Our goal: tune the share of W replaced by Fe until the net spin moment per atom of CoNiW2 (Pmmm) comes to 1.482 μB, to within 0.060 μB. Each run is an LDA calculation done in FLEUR. We took the structures as relaxed with PBEsol and did not relax them again. The settings we can run are 25, 50, 75 and 100 %, and those are the only ones available to us.

The first run is at 50 %, and it gives 0.415 μB.

Too low so far, and one run doesn't tell us the direction. We try 25 % next and get 0.216 μB.

The last step took us further from the target, so we switch sides and run at 75 %. The result is 0.861 μB.

That step went the right way but not far enough, so we go on to 100 %. It gives 1.476 μB.

That is within the tolerance, and the search stops after four runs.